The question is which of 13 crystals that contain boron has a band gap of 5.4 eV, within 0.2 eV. I calculated the band gap for one candidate at a time, with PW91 in SIESTA. Here is the mean nearest-neighbour distance of each candidate, taken from earlier calculations.

```json
[
  {"candidate": "InBSbAs", "structure": "P3m1", "mean nearest-neighbour distance (Å)": 2.32},
  {"candidate": "YPd2B2C", "structure": "I4/mmm", "mean nearest-neighbour distance (Å)": 1.94},
  {"candidate": "In2B3Sb4P", "structure": "R3m", "mean nearest-neighbour distance (Å)": 2.36},
  {"candidate": "ZrB2", "structure": "P6/mmm", "mean nearest-neighbour distance (Å)": 2.07},
  {"candidate": "LiBO2", "structure": "P2_1/c", "mean nearest-neighbour distance (Å)": 1.52},
  {"candidate": "ScAl2BN4", "structure": "Pm", "mean nearest-neighbour distance (Å)": 1.78},
  {"candidate": "ScGa2B3P6", "structure": "P3m1", "mean nearest-neighbour distance (Å)": 2.15},
  {"candidate": "Al2In3BN6", "structure": "P31m", "mean nearest-neighbour distance (Å)": 1.84},
  {"candidate": "BP", "structure": "wurtzite", "mean nearest-neighbour distance (Å)": 1.98},
  {"candidate": "B2PN", "structure": "P-4m2", "mean nearest-neighbour distance (Å)": 1.75},
  {"candidate": "AlGaB2N4", "structure": "Cm", "mean nearest-neighbour distance (Å)": 1.68},
  {"candidate": "InBP2", "structure": "P-4m2", "mean nearest-neighbour distance (Å)": 2.21},
  {"candidate": "Sc9In2SnB3", "structure": "P-3m1", "mean nearest-neighbour distance (Å)": 2.53}
]
```

Earlier results for crystals that contain boron show that those with a larger mean nearest-neighbour distance mostly have a smaller band gap. I used that to choose among the candidates.

1. In2B3Sb4P came first. Its band gap is 0.0 eV.
2. That is too low. So the next candidate has a smaller mean nearest-neighbour distance: LiBO2, at 1.52 Å. It gives 5.4 eV.

That matches the target of 5.4 eV. The search ends with this crystal, after two runs.